The search looks among 11 crystals that contain boron for one with a net spin moment per atom of 0.197 μB, within 0.020 μB. Each candidate is calculated in turn with PBE in FLEUR. The calculations used structures relaxed beforehand with PBEsol. For each candidate, the density of states near the Fermi level was calculated earlier. These values appear below.

| candidate | structure | DOS within 0.2 eV of the Fermi level (states/eV per atom) |
|---|---|---|
| MnCoB2 | P2_1/m | 0.63 |
| FeCoB2 | Imma | 0.57 |
| FeCoB2 | P2_1/m | 0.64 |
| ErCoAuB2 | I-4m2 | 3.28 |
| FeCoNi2B2 | Fmm2 | 0.93 |
| FeNiB2 | Imma | 0.41 |
| FePdB2 | Imma | 0.48 |
| FeB | Cmcm | 0.78 |
| ErCoAgB2 | I-4m2 | 3.34 |
| FeCo2NiB2 | Cm | 1.04 |
| FePtB2 | Imma | 0.53 |

Earlier results for crystals that contain boron suggest a rule. A higher density of states near the Fermi level mostly comes with a larger net spin moment per atom. Candidates were chosen with this in mind.

The search begins with ErCoAgB2, which gives 0.498 μB. The value is too high. The search moves to a lower density of states near the Fermi level. FeCo2NiB2, with 1.04 states/eV per atom, gives 0.632 μB. The result for FeCo2NiB2 goes against the rule of thumb. It lies further from the target. Factors other than the density of states near the Fermi level matter as well. The search goes on. Since the value exceeded the target, FeNiB2 was chosen for its lower density of states near the Fermi level of 0.41 states/eV per atom. The result was 0.190 μB. The crystal meets the condition. The search took three runs.